## The maximum zone-centre vibration frequency of GaSb (zinc blende) as we varied the share of Ga replaced by Al

We used UPET with PET-OMAD-S to work out which share of Ga replaced by Al gave GaSb (zinc blende) a maximum zone-centre vibration frequency of 323 cm⁻¹, allowing 2 cm⁻¹ either way. Only the settings 0, 25, 50, 75 and 100 % are admissible for the calculations.

We started at 25 % and got 309 cm⁻¹. That was too low, and from one run we could not tell which way to move, so we ran a second one at 75 %. It gave 328 cm⁻¹. With the target caught between the runs at 25 % and 75 %, the next step was 50 %, between them. The result was 322 cm⁻¹. This result was close enough to the target of 323 cm⁻¹, and the search ended after three runs.